We search for the biaxial strain in the (0001) plane that brings the Fermi velocity of ZnCoSO (P3m1) to 2.01 ×10⁵ m/s ± 0.03 ×10⁵ m/s. All runs use PBE in CP2K. Structures were taken from an earlier relaxation with PBEsol. Calculations can be done at -2.4, -1.2, 0, +1.2 and +2.4 % only.

We start at 0 %. The result is 1.65 ×10⁵ m/s. This is too low. One run does not show which way to go, so a second run is made at -1.2 %. It gives 1.82 ×10⁵ m/s.

From a straight line through the last two points, the target lies at about -2.5 %. The run at -2.4 % gives 2.00 ×10⁵ m/s. The target is met within the tolerance, and the search is complete.